We ask which of 10 single layers has an effective hole mass of 0.9 mₑ, within 0.1 mₑ. We compute the effective hole mass for one candidate at a time with r2SCAN in VASP. The geometries come from an earlier relaxation with r2SCAN+D3(BJ).

Earlier calculations give the band gap of each candidate, as listed below.

```
candidate  band gap (eV)
ZnSn5O6              3.0
Bi2Te2Se             1.2
Bi2Te2S              1.2
MoSe2                1.6
Sn2SeS3              1.4
ZrS2                 1.5
Hf3SeS5              1.5
GaSe                 2.1
PbO                  3.1
ZrNCl                2.2
```

In earlier results for single layers, a larger band gap usually accompanies a larger effective hole mass. Candidates are chosen with this in mind. We compute Sn2SeS3 first and obtain 0.5 mₑ. The result is too low. We therefore pick a crystal with a larger band gap: ZrS2, at 1.5 eV. It gives 0.3 mₑ. Contrary to the trend, ZrS2 takes us further from the target. This shows that the band gap does not decide everything. We continue. Since the value is below the target, we try GaSe, with a larger band gap of 2.1 eV. This gives 0.9 mₑ. This crystal is therefore the one sought, and the search ends.